Using r2SCAN0 in VASP, we calculate the band gap of 9 crystals of space group Cm one after the other until one reaches 2.092 eV within 0.100 eV. The crystal structures used here come from an earlier relaxation with r2SCAN.

The following table lists the mean atomic mass of each candidate, which is known beforehand.

| candidate | mean atomic mass (u) |
|---|---|
| HfCu2HgSeS3 | 85.2 |
| Mg5PbSe3S3 | 55.2 |
| Al2In4SbAs5 | 84.1 |
| Hg5PbSe3S3 | 128.6 |
| ZnCd5Te3Se3 | 103.9 |
| ScAlN2 | 25.0 |
| Cd5PbSe3S3 | 91.9 |
| Cu2HgSnSeS3 | 77.7 |
| Al2In4SbP5 | 65.8 |

The choice of the next candidate follows a trend seen in earlier results for crystals of space group Cm: a higher mean atomic mass mostly comes with a smaller band gap. We begin with HfCu2HgSeS3, which gives 2.332 eV. Too high a value calls for a higher mean atomic mass. With 91.9 u, Cd5PbSe3S3 fits, and its calculation yields 2.497 eV. Against the rule of thumb, the result for Cd5PbSe3S3 moves away from the target. The mean atomic mass is thus only part of the picture, and we go on. Since the result exceeds the target, the next candidate has a higher mean atomic mass. We take ZnCd5Te3Se3 (103.9 u) and find 2.130 eV. Here the result agrees with the target of 2.092 eV, which identifies this crystal as the one sought.